Goal: find the strain along [001] under uniaxial stress at which the band gap of B8SbAsP6 (Amm2) is 1.25 eV, give or take 0.03 eV. The calculations are done with evGW0@PBEsol in VASP. The structures used here come from an earlier relaxation with HSE06. The available settings are -3.6, -2.4, -1.2 and 0 %, and no others can be run.

The first result, at -1.2 %, is 1.46 eV.

That is too high, and from one run we cannot tell which way to go, so the second run is at 0 %. It gives 1.56 eV.

A straight line through the last two runs reaches the target at about -3.7 %. The nearest available setting is -3.6 %, which gives 1.01 eV.

A linear estimate from the last two runs gives about -2.0 %. The nearest setting we can use is -2.4 %, and it gives 1.24 eV.

That lands within the tolerance, so we are done after four runs.